The question here is at which biaxial strain in the (001) plane the band gap of SrTiO3 (cubic perovskite) reaches 3.252 eV, within 0.006 eV. I answered it with G0W0@PBE calculations in ABINIT. The geometry of each crystal comes from a prior relaxation with PBEsol. Only a fixed set of settings could be run, namely -0.75, 0, +0.75 and +1.5 %.

The starting point was 0 %, where the value came out as 3.309 eV. The result lay above the target, and with only one run the direction was unclear. A run at +1.5 % gave 3.189 eV. A linear estimate from the last two results puts the target near +0.71 %. I used the closest available setting, +0.75 %, which gave 3.248 eV. With this value inside the tolerance, I ended the search, having made three runs.

I list the runs here in the order in which they were performed.

```
strain (%)  band gap (eV)
0                   3.309
1.5                 3.189
0.75                3.248
```